Finding the biaxial strain in the (001) plane that gives RuGe (P2_13) a chosen in-plane stress

The question here is at which biaxial strain in the (001) plane the in-plane stress of RuGe (P2_13) reaches -7.95 GPa, within 0.70 GPa. I answered it with PBEsol calculations in VASP 6.6.1. The calculations can only be done at -3, -1.5, +1.5 and +3 %.

I started at -1.5 %. This gives -3.95 GPa.

So far the result is too high. Since more stretching needs more tensile stress, the next setting should be -3 %. The run with -3 % gives -8.40 GPa.

This result is within the tolerance of the target. The search ends here.